Problem: which of 14 crystals of space group I-42d has a density of 5.106 g/cm³ within 0.100 g/cm³? The density is calculated one candidate at a time with MS-B86bl in VASP 6.6.1.

The following table gives the known mean atomic mass of all candidates.

```
candidate  mean atomic mass (u)
MgSiAs2                   50.56
SiSnAs2                   74.16
GePbP2                    85.44
LiAlO2                    16.48
GaCuSe2                   72.80
SiPbAs2                   96.28
LiAlS2                    24.51
MgGeP2                    39.72
LiAlSe2                   47.97
CaSiAs2                   54.50
LiAlTe2                   72.28
GaCuS2                    49.35
ZnSiAs2                   60.83
ZnSiP2                    38.85
```

Rule from earlier results, limited to crystals of space group I-42d: a higher mean atomic mass mostly goes with a higher density. This rule guides the choice.

Run 1: ZnSiP2, 3.372 g/cm³.

Too low. Next: LiAlTe2, with a higher mean atomic mass (72.28 u). Result: 3.860 g/cm³.

The value is below the target, which calls for a higher mean atomic mass. GePbP2, at 85.44 u, gives 5.880 g/cm³.

From a straight line through the two latest results, the mean atomic mass sought is about 80.40 u, so SiSnAs2, whose mean atomic mass of 74.16 u is nearest among those remaining, is calculated next. It gives 5.119 g/cm³.

With this result the crystal matches the target of 5.106 g/cm³ within the tolerance, and the search stops.